Using r2SCAN+rVV10 in the unnamed plane-wave code, we look for the share of Ru replaced by Ir that brings the lattice parameter c of RuO2 (rutile) to 3.1200 Å, allowing a tolerance of 0.0030 Å. It should be kept in mind that the calculations were restricted to 0, 25, 50, 75 and 100 %.

We begin at 0 %, where the calculation yields 3.1054 Å. A value that is too low at the very end of the range leaves only one direction open. The search accordingly moves to 50 %, where the result is 3.1345 Å. From a linear estimate based on the last two runs, the target should lie near 25 %. A run at the nearest available setting, 25 %, gives 3.1216 Å. This meets the target of 3.1200 Å within the tolerance, which concludes the search after three runs.